Take Mg10GaTl (C2). We change its biaxial strain in the (001) plane until the volume per atom is 21.956 Å³, within 0.030 Å³. The calculations are PBE, done in VASP. The catch is that runs exist for -4.5, -3, -1.5 and 0 % and for nothing in between.

First try: 0 %. That gives 22.460 Å³. The value came out too high. What we know is that stretching a crystal usually gives it more volume. So -3 % is the sensible next step. It gives 21.960 Å³. That is close enough to the target. The search took two runs.